Calculations with PBE+D3(BJ) in VASP 6.6.1 were run to find the strain along [001] under uniaxial stress that brings the volume per atom of VInSe2S2 (Cm) to 21.89 Å³, within 0.01 Å³. Runs are restricted to 0, +0.75, +1.5 and +2.25 %, and no intermediate settings can be computed.

Starting at +1.5 %, the calculation yields 21.97 Å³.

It is known that stretching a crystal usually gives it more volume. As the current value is too high, the next setting is +0.75 %, and it gives 21.88 Å³.

That is close enough to 21.89 Å³, so the search stops after two runs.